### Crystals of space group Pm that contain sulfur screened for a given lattice parameter b

Calculations with LDA in CP2K 2026.2 were run one candidate at a time to find which of 11 crystals of space group Pm that contain sulfur had a lattice parameter b of 4.2350 Å, within 0.0400 Å.

The table below gives the mean atomic mass of every candidate, which was known beforehand.

\begin{tabular}{lr}
\hline
candidate & mean atomic mass (u) \\
\hline
ZnHg3TeSe2S & 123.09 \\
ZrSnSe2S2 & 72.00 \\
Ga4Te2SeS & 80.64 \\
BiSbTe2S & 123.60 \\
ZrTiS6 & 41.43 \\
FeCoSb2PS & 70.22 \\
GeSnS2 & 63.86 \\
ZnHg3Se2S2 & 111.15 \\
Pb6Te2Se3S & 147.28 \\
Mo4TeSe2S5 & 69.14 \\
Zn2CdHgSeS3 & 77.36 \\
\hline
\end{tabular}

We used a trend seen in earlier results for crystals of space group Pm that contain sulfur: a higher mean atomic mass mostly went with a larger lattice parameter b.

We started with ZrTiS6, which gave 3.4527 Å.

The value fell short of the target, so the search turned to a crystal with a higher mean atomic mass, ZnHg3Se2S2 at 111.15 u. The result was 4.1146 Å.

The last two results, joined by a straight line, suggested a mean atomic mass of about 123.83 u. The next run was therefore for BiSbTe2S, at 123.60 u, and gave 4.1962 Å.

That result matched 4.2350 Å within the tolerance, so the search stopped after three runs.